**The pressure at which TiAlIrRu (P4mm) reaches a chosen density**

Using PBEsol in Quantum ESPRESSO, we calculate the density of TiAlIrRu (P4mm) at several values of the pressure until it reaches 11.07 g/cm³, within 0.02 g/cm³. Here the available settings are 0, 3, 6 and 9 GPa, and results exist for no others.

Starting at 6 GPa, the result is 11.35 g/cm³. We know that pressure raises the density. With the value so far too high, this tells us to continue with 3 GPa, and that run yields 11.21 g/cm³.

A straight line through the last two runs reaches the target at about 0.0 GPa. The nearest available setting is 0 GPa, which gives 11.08 g/cm³. Since this lies within the tolerance of the target value, we stop here, having made three runs in total.

Each run mentioned above appears once in the table that follows, in the order it was done.

```
pressure (GPa)  density (g/cm³)
6                         11.35
3                         11.21
0                         11.08
```